## Finding the biaxial strain in its plane that gives W2MoSe2S4 (single layer) its wanted mean nearest-neighbour distance

At which biaxial strain in its plane does the mean nearest-neighbour distance of W2MoSe2S4 (single layer) reach 2.4136 Å, within 0.0040 Å? Calculations with Stillinger-Weber in LAMMPS 22 Jul 2025 answer this. Only the settings -3, -1.5, 0, +1.5 and +3 % are available for a run, and the search stays within them.

A first run at −3 % returns 2.3768 Å.

The current result is too low. Since stretching a crystal usually moves its atoms apart, the next run moves to −1.5 %, which gives 2.3967 Å.

Drawing a straight line through the last two results, we expect the target at about −0.2 %. The closest setting we can use is 0 %, which yields 2.4164 Å.

That is close enough to the target of 2.4136 Å, and the search ends here.